### Finding the pressure that gives Zr3GaMo3Sn (R3) a target lattice parameter c

Here we search for the pressure that brings the lattice parameter c of Zr3GaMo3Sn (R3) to 8.8339 Å within 0.0090 Å, using PBEsol in Quantum ESPRESSO. Keep in mind that runs are possible only at 0, 3, 6, 9 and 12 GPa.

We start at 0 GPa and obtain 8.9848 Å. The current value is too high, and since pressure usually shortens the lattice parameters, we choose 6 GPa for the next run. It yields 8.8831 Å. The linear estimate from the two latest results is about 8.9 GPa. The closest setting to that is 9 GPa, which gives 8.8384 Å. That is within the tolerance, and the search ends here.